**Al3SbAs2 (I-4m2): finding the right strain along [001] under uniaxial stress for a target volume per atom**

This search looks for the strain along [001] under uniaxial stress that brings the volume per atom of Al3SbAs2 (I-4m2) to 25.178 Å³ (tolerance 0.008 Å³). Calculations use MACE-MPA-0 in MACE. The available settings are limited to -1.5, -0.75, 0, +0.75 and +1.5 %, and the answer must be sought among these.

Run 1 at 0 % gives 25.261 Å³.

The value so far is too high. Since stretching a crystal usually gives it more volume, the next run uses -1.5 %, which gives 25.181 Å³. This falls within the tolerance of the target, and the search ends after two runs.